Which biaxial strain in the (100) plane gives AlInCu2O4 (P2/m) the wanted mean nearest-neighbour distance

Search log for AlInCu2O4 (P2/m): which biaxial strain in the (100) plane gives a mean nearest-neighbour distance of 1.882 Å, with a tolerance of 0.001 Å? Each point is a PBEsol calculation in VASP. We can run at -1, -0.5, 0, +0.5 and +1 %, with nothing in between.

First run at 0 %: 1.884 Å. With the value too high and the fact that stretching a crystal usually moves its atoms apart, -1 % is the next setting to run. It yields 1.879 Å. Drawing a straight line through the two latest results puts the target at about -0.40 %, so -0.5 % is used as the nearest available setting. Result: 1.881 Å. This meets the tolerance. Search finished.